### Al3NiPt (P3m1): share of Ni replaced by Ti required for a given lattice parameter c

At which share of Ni replaced by Ti does the lattice parameter c of Al3NiPt (P3m1) come to 5.087 Å, within 0.010 Å? This is determined by calculations with SevenNet-l3i5 in SevenNet. Runs can only be made at the following settings: 0, 33.3, 66.7 and 100 %.

The first run, at 66.7 %, gives 5.223 Å. This is too high, and the direction is not yet known. A second run at 0 % gives 5.094 Å. The search ends here, since the result is close enough to the target. Total: two runs.